Among 11 films that contain aluminium, I looked for one with a work function of 3.728 eV, within 0.040 eV, calculating the work function with PBEsol in GPAW 26.7.0 for one candidate at a time.

The table below lists the mean nearest-neighbour distance of each candidate, as known from earlier calculations.

| candidate | crystal structure | film | mean nearest-neighbour distance (Å) |
|---|---|---|---|
| NaAlGa3(100) | – | 8 Å, Al at the surface | 2.699 |
| AlCo(110) | CsCl type | 12.0 Å | 2.422 |
| AlRu(110) | CsCl type | 4.2 Å | 2.566 |
| SrAlGa(11-20) | P-6m2 | 10.9 Å | 2.829 |
| Al4CuPt(11-20) | R-3m | 4.1 Å | 2.459 |
| Al2CoCu(100) | Pmn2_1 | 4.1 Å | 2.391 |
| Al3Cu4(100) | C2/m | 12.7 Å | 2.507 |
| MnAlGe(100) | P4/nmm | 9.6 Å | 2.477 |
| Al3Cu2(0001) | P-3m1 | 15.0 Å | 2.479 |
| ZrAl3(100) | I4/mmm | 6.0 Å | 2.821 |
| Al3Cu(10-10) | P-3m1 | 9.6 Å | 2.552 |

To choose the next candidate, I relied on earlier results for films that contain aluminium: those with a larger mean nearest-neighbour distance mostly show a smaller work function. The first candidate was Al3Cu4(100), for which the work function came out as 4.500 eV. Since this exceeds the target, I turned to a crystal with a larger mean nearest-neighbour distance, namely SrAlGa(11-20) (2.829 Å), and obtained 3.722 eV. This crystal is therefore the one sought, found after two runs.